For SiO2 (rutile) we seek the strain along [001] under uniaxial stress that brings its minimum direct gap to 5.06 eV, allowing a tolerance of 0.02 eV. The calculations are run with PBEsol in FLEUR. Runs are available at 0, +1, +2 and +3 % only, so the answer must be sought among these settings.

At 0 % the calculation gives 5.33 eV.

The opening run, at an extreme setting, gave too high a value. That leaves settings on a single side. Next is +2 %, with a result of 5.07 eV. This is within the tolerance, so the search stops here.